The task is to find the biaxial strain in the (001) plane that gives V3B4 (Immm) a strain normal to the plane of -0.56 %, to within 0.06 %. The strain normal to the plane is calculated with LDA in CP2K 2026.2. Only the settings -1.6, -0.8, +0.8 and +1.6 % can be computed.

At +0.8 %, the calculation yields -0.29 %. The value so far is too high. It is known that a crystal that is stretched in a plane usually gets thinner across it. The next setting is therefore +1.6 %, on the side this points to. It gives -0.57 %. This lies within the tolerance. The search ends here. By interpolation, a value of precisely -0.56 % corresponds to about +1.571 %.